At which pressure does the lattice parameter c of MgZnNi (Imma) reach 6.542 Å, within 0.008 Å? Calculations with LDA in CP2K answer this. Only a discrete set of settings can be examined here, namely 0, 3, 6, 9 and 12 GPa.

At 0 GPa, the starting point, the result is 6.705 Å. It helps here to recall that pressure usually shortens the lattice parameters. The value obtained so far is too high, so the next run uses 3 GPa, on the side this indicates, and yields 6.657 Å. The last two runs, joined by a straight line, point to roughly 10.2 GPa. At 9 GPa, the nearest available setting, the result is 6.575 Å. By a linear estimate from the two latest runs the target lies at about 11.4 GPa, so the next run is made at 12 GPa, the nearest setting available. It gives 6.538 Å. With this result inside the tolerance, the search is complete. It took four runs.